This section looks at the transverse strain of SiGe (wurtzite). We look for the strain along [11-20] under uniaxial stress where it equals 0.5 %, within 0.1 %. All runs use Tersoff in LAMMPS. The runs are limited to -2.4, -1.2, +1.2 and +2.4 %.

The first result, at +2.4 %, is -0.5 %. The result was too low, so the setting had to change. From physics, a crystal that is stretched in one direction usually shrinks across it. This points to +1.2 %, which gave -0.3 %.

The last two runs give a linear estimate of about -3.6 %. The nearest available setting is -2.4 %. It gives 0.6 %. That is close enough to the target of 0.5 %. The search stops here.